At which share of Zr replaced by Ta does Zr3Au (Pm-3n) have a density of 14.3 g/cm³, within 0.4 g/cm³? Calculations with PET-MAD-S 1.6 in UPET 0.3.1 provide the answer. We cannot choose the setting freely, because runs are possible only at 0, 33.3, 66.7, 83.3 and 100 %.

A first calculation at 33.3 % yields 11.8 g/cm³. Too low, then. To learn which way to go, a second run is made at 66.7 %, and it gives 14.5 g/cm³. This result is close enough to the target of 14.3 g/cm³, and the search stops after two runs. If we interpolate between the runs, the value 14.3 g/cm³ itself is reached at roughly 64.2 %.